For InTe (single layer), the biaxial strain in its plane that gives a maximum zone-centre phonon frequency without LO shift of 199.74 cm⁻¹, within 0.60 cm⁻¹, is sought with PET-OMat-S calculations in UPET 0.3.1. Runs can be made at -2, -1, 0, +1 and +2 % and at no other settings.

At 0 %, the result is 193.19 cm⁻¹.

One run cannot tell which way raises the value. A run at +2 % gives 187.24 cm⁻¹.

A linear estimate from the last two runs puts the target near −2.2 %. The closest setting, −2 %, yields 199.38 cm⁻¹.

With 199.38 cm⁻¹ at −2 %, the target of 199.74 cm⁻¹ is met after three runs.